The question is which biaxial strain in the (010) plane gives SnPb5Se6 (P2/m) a density of 7.808 g/cm³, within 0.010 g/cm³. Runs at several settings with r2SCAN in VASP 6.6.1 answer it. For reference, the available settings are -0.8, 0, +0.8 and +1.6 %, and no others.

The first run, at 0 %, gives 7.736 g/cm³. The current value is too low. From physics, stretching a crystal usually lowers its density, so the search steps to −0.8 %. This gives 7.809 g/cm³. This lies within the tolerance, so the search ends after two runs.